Matching a set value of density of states near the Fermi level in a screen of crystals that contain scandium

The search concerned 9 crystals that contain scandium. A density of states near the Fermi level of 0.373 states/eV per atom, with a tolerance of 0.030 states/eV per atom, was to be found, and the candidates were calculated one at a time at the PBE level with CP2K. All structures had been relaxed previously, using LDA. For all candidates, the mean atomic mass was known beforehand. The values are given below.

| candidate | mean atomic mass (u) |
|---|---|
| YSc4N5 (R-3m) | 33.9 |
| Sc2ZrAs2Se2 (Pmmm) | 69.8 |
| Mg3Sc3Tl2 (Amm2) | 77.1 |
| La2ScFeO6 (P4/mmm) | 47.5 |
| ScTa2Fe (P4/mmm) | 115.7 |
| Sc2VN3 (P-3m1) | 30.5 |
| La2ScFeSe6 (P4/mmm) | 85.2 |
| RbScCuN2 (P-4m2) | 44.4 |
| La3Sc (P6_3/mmc) | 115.4 |

Among crystals that contain scandium, a higher mean atomic mass has mostly been found together with a higher density of states near the Fermi level in earlier results. The choice of the next candidate is guided by this. The search was started with ScTa2Fe. Its density of states near the Fermi level was found to be 0.856 states/eV per atom. The value exceeds the target. Accordingly, Mg3Sc3Tl2, whose mean atomic mass is lower at 77.1 u, was calculated next and yielded 0.750 states/eV per atom. Since the last result was too high, a candidate with a lower mean atomic mass was taken. For La2ScFeO6 (47.5 u), 0.380 states/eV per atom was obtained. This crystal is therefore the one that was sought, and the search is ended.